Search among crystals of space group Pm that contain silicon for a target maximum zone-centre phonon frequency without LO shift

The question was which of 9 crystals of space group Pm that contain silicon has a maximum zone-centre phonon frequency without LO shift of 411 cm⁻¹, within 20 cm⁻¹. We calculated the maximum zone-centre phonon frequency without LO shift for one candidate at a time with PET-OMAD-S in UPET.

Values of volume per atom for all candidates were available from earlier calculations:

| candidate | volume per atom (Å³) |
|---|---|
| SiGe10Sn | 23.4 |
| Si3Ge2SnN8 | 12.0 |
| Si7SnC8 | 11.0 |
| HfTiTa2Si8 | 14.7 |
| Li6WSiO8 | 10.5 |
| Si3Sn4C | 21.4 |
| Ti3WSi4 | 14.2 |
| PdPt3Si3Ge | 15.1 |
| Ti3NbSi4 | 14.6 |

The choice followed earlier results for crystals of space group Pm that contain silicon, in which a larger volume per atom was mostly accompanied by a lower maximum zone-centre phonon frequency without LO shift. First calculated was Si3Ge2SnN8, with a maximum zone-centre phonon frequency without LO shift of 950 cm⁻¹. Since the result was too high, we chose SiGe10Sn, with a larger volume per atom (23.4 Å³). Its result was 370 cm⁻¹. Joining the last two results by a straight line gave a volume per atom of about 22.6 Å³. We took Si3Sn4C, the nearest remaining candidate at 21.4 Å³, and got 770 cm⁻¹. The search was closed after three runs without finding a suitable crystal. To reach 411 cm⁻¹, the volume per atom would have had to lie between 21.4 Å³ and 23.4 Å³, going by the rule and the results obtained. The untried candidates all fell outside this range. The closest value recorded was 370 cm⁻¹, for SiGe10Sn.